Which of 8 crystals of three elements has a formation energy of −1.02 eV/atom, within 0.07 eV/atom? Candidates are calculated one at a time with SOGGA in VASP. The mean atomic mass of each candidate is already known and is listed below.

\begin{tabular}{lrr}
\hline
candidate & structure & mean atomic mass (u) \\
\hline
YAlO3 & R-3c & 32.78 \\
W3SiO8 & Immm & 58.97 \\
Pt3Ru3W2 & P-6m2 & 157.02 \\
MgBe3Se4 & P-43m & 45.90 \\
Hf3BN2 & Immm & 95.72 \\
V2Ir3Ru3 & R-3m & 122.72 \\
Hf3GaN2 & Immm & 105.53 \\
NbCo6Mo & P4/mmm & 67.81 \\
\hline
\end{tabular}

For crystals of three elements, earlier results indicate that the formation energy is mostly higher when the mean atomic mass is higher. This rule guided the next choice. Starting with Hf3BN2, the calculated formation energy is −1.58 eV/atom. The result is too low, so a crystal with a higher mean atomic mass is chosen next: Hf3GaN2, with 105.53 u. It gives −1.16 eV/atom. A straight line through the last two results puts the target at a mean atomic mass of about 108.80 u. Of the candidates left, V2Ir3Ru3 comes nearest, with 122.72 u, and it gives −0.32 eV/atom. Based on the results and the rule used to guide the search, the crystal sought should have a mean atomic mass between 105.53 u and 122.72 u. None of the remaining candidates falls within these limits, so the search was stopped. The nearest value came from Hf3GaN2 (−1.16 eV/atom).